The question is at which thickness of a film with (10-10) faces the surface energy of Zr3Te2S (R32) equals 1.03 J/m², to within 0.01 J/m². It is answered by PBE calculations carried out in the unnamed plane-wave code. Runs are available only at the following settings: 3.7, 5.5, 7.4 and 9.2 Å.

Run 1, at 3.7 Å: 0.84 J/m².

The initial run, at the outermost available setting, gave a value that is too low. One side of the range is left. 5.5 Å is tried next and yields 0.87 J/m².

Direction correct, step insufficient. Next run at 9.2 Å: 1.03 J/m².

The search is terminated: the tolerance is satisfied after three runs.